The question is at which biaxial strain in the (111) plane the in-plane stress of BaCaTi2O6 (Fm-3m) reaches 5.7 GPa, within 0.6 GPa. We answer it with PBEsol calculations in Quantum ESPRESSO. Runs exist for -1.5, -0.75, +0.75 and +1.5 %. Those are the only settings we can pick from.

Our first setting is +0.75 %, and it gives 2.8 GPa.

The value so far is too low. We know that more stretching needs more tensile stress, so the next setting should lie on the side that corrects this. That points to +1.5 %, which gives 5.4 GPa. So the result falls within the tolerance, and the search is finished after two runs.